## Matching a target minimum direct gap among crystals that contain oxygen

Among 13 crystals that contain oxygen, one with a minimum direct gap of 2.351 eV, within 0.100 eV, was sought. Candidates were calculated one after another with HSE06@PBE, using GPAW 26.7.0. Before these calculations, all structures had been relaxed with PBEsol. For all candidates, the mean atomic mass was known beforehand:

```
candidate            mean atomic mass (u)
AlInO3 (R32)                           38
NaLiTa2O6 (Amm2)                       49
SiO2 (Pccn)                            20
Mg2Hg2OF6 (Pmmn)                       53
Al2O3 (Ia-3)                           20
CdAl2O4 (spinel)                       33
SiGeO4 (P321)                          27
NaGeNO (Pca2_1)                        31
Mg2ZnO3 (I4/mmm)                       27
Li2TaSbO6 (R3)                         41
Zn2Al3GaO8 (R-3m)                      29
Cd3Pb5O8 (Imm2)                        94
BaNa2MgP2O8 (P-3m1)                    28
```

The search was guided by a trend seen earlier for crystals that contain oxygen: where the mean atomic mass was higher, the minimum direct gap was mostly smaller. The calculation for CdAl2O4, the starting candidate, gave 4.407 eV. The result was too high, so a crystal with a higher mean atomic mass was taken next: Mg2Hg2OF6, whose mean atomic mass is 53 u. It gave 3.625 eV. From the last two results, a straight line gave a mean atomic mass of about 86 u for the target. Cd3Pb5O8, at 94 u, was the nearest remaining crystal and gave 2.347 eV. This crystal matched the target of 2.351 eV, and the search was ended after three runs.